Locating a specified formation energy among crystals of space group R-3 that contain selenium

The task is to find which of 10 crystals of space group R-3 that contain selenium has a formation energy of -0.37 eV/atom, within 0.03 eV/atom. The formation energy is calculated for one candidate at a time with PET-OMat-S in UPET 0.3.1. The table below collects the mean nearest-neighbour distance of all candidates, as obtained in earlier calculations.

| candidate | mean nearest-neighbour distance (Å) |
|---|---|
| MgTiSe3 | 2.55 |
| MgHfSe3 | 2.66 |
| Cr2Se3 | 2.53 |
| Li3SbSe3 | 2.61 |
| Mn3RuSe8 | 2.41 |
| MgSiSe3 | 2.52 |
| NdMo6Se8 | 2.57 |
| MgSnSe3 | 2.69 |
| FeCo3Se8 | 2.40 |
| TlMo6Se8 | 2.58 |

Earlier results for crystals of space group R-3 that contain selenium show that those with a larger mean nearest-neighbour distance mostly have a lower formation energy. The search uses this to choose the next candidate. The first candidate is MgHfSe3, with a formation energy of -1.24 eV/atom. To raise the result, the search moves to a smaller mean nearest-neighbour distance, choosing FeCo3Se8 (2.40 Å). Its result is -0.30 eV/atom. Linear estimate from the last two results: a mean nearest-neighbour distance of about 2.42 Å. Nearest candidate left: Mn3RuSe8, with 2.41 Å, giving -0.37 eV/atom. This crystal meets the target of -0.37 eV/atom, found after three runs.